Among 8 crystals of space group I-4, the aim was to find one with a transverse speed of sound of 3.17 km/s within 0.09 km/s. The transverse speed of sound was calculated for one candidate at a time with PBEsol in the unnamed code.

The table below lists the mean atomic mass, known in advance for each candidate.

| candidate | mean atomic mass (u) |
|---|---|
| Mg2SiGeN4 | 26 |
| LiAgB2O4 | 25 |
| Al4GaAs5 | 55 |
| GaCuHg2Se4 | 106 |
| MgZnGe2As4 | 67 |
| MgZnCd2Te4 | 103 |
| Sr2SiGeN4 | 41 |
| Ca2SiGeN4 | 30 |

The choice was guided by earlier results for crystals of space group I-4, in which a higher mean atomic mass mostly went with a lower transverse speed of sound.

The first candidate was MgZnCd2Te4, for which the transverse speed of sound came out as 1.69 km/s.

Since the value fell short of the target, the next candidate had a lower mean atomic mass. This was Al4GaAs5 (55 u), which gave 3.16 km/s.

This value agreed with the target of 3.17 km/s within the tolerance, and the crystal was taken as the one sought.